At which strain along [110] under uniaxial stress does the mean nearest-neighbour distance of CdSiP2 (I-42d) come to 2.321 Å, within 0.001 Å? This is answered by HSE06 calculations carried out in the unnamed plane-wave code. Only -2.4, -1.6, -0.8 and 0 % are supported as settings for new runs.

A first run is made at 0 %, giving 2.333 Å.

It is known that stretching a crystal usually moves its atoms apart. With the current value too high, -1.6 % was therefore chosen next, and 2.324 Å was obtained.

From a straight line through the last two results, the target is expected at about -2.13 %. The run at -2.4 %, the nearest possible, gives 2.320 Å.

This is within the tolerance, and the search ends.